Our question concerns Zn3Cd2Te4Se (R3m): which pressure yields a density of 5.850 g/cm³ within 0.010 g/cm³? We proceed by running PBEsol calculations in Quantum ESPRESSO. Calculations are available only at 0, 0.5, 1, 1.5 and 2 GPa, so the answer has to be one of these settings.

The first run, at 0 GPa, gives 5.743 g/cm³. The value so far is too low. Since pressure raises the density, the next setting to try is 0.5 GPa, which gives 5.799 g/cm³. Drawing a straight line through the last two results, we expect the target near 0.96 GPa. We therefore run at 1 GPa, the closest available setting, and obtain 5.851 g/cm³. We have thus reached 5.850 g/cm³ within the tolerance, and the search finishes here.